I want to know at what biaxial strain in the (010) plane the minimum direct gap of LaAuO2 (Pnnm) comes to 2.742 eV, within 0.005 eV, and I determine this from r2SCAN calculations run in VASP. My runs are limited to 0, +0.5, +1 and +1.5 %.

At 0 % the result is 2.646 eV. I began at one end of the available settings. The value was too low, so the only settings left to try were on one side, and I continued with +1 %. It gave 2.712 eV. The straight line through the last two results meets the target at about +1.45 %. At +1.5 %, the closest setting, the result is 2.742 eV. That is within tolerance, so I stopped there.